To find the pressure that brings the lattice parameter a of ZnSe (zinc blende) to 5.6415 Å within 0.0050 Å, a series of Stillinger-Weber calculations was run in LAMMPS 22 Jul 2025. Calculations are, however, available only at 0, 1, 2 and 4 GPa, so the answer must be drawn from these settings alone.

The calculation at 0 GPa returns 5.6690 Å. Because pressure usually shortens the lattice parameters, a value that is too high indicates which side of the range to explore. The next run, at 1 GPa, yields 5.6393 Å. This falls within the tolerance, and the search concludes after two runs. The runs, interpolated, suggest that 5.6415 Å itself corresponds to approximately 0.93 GPa.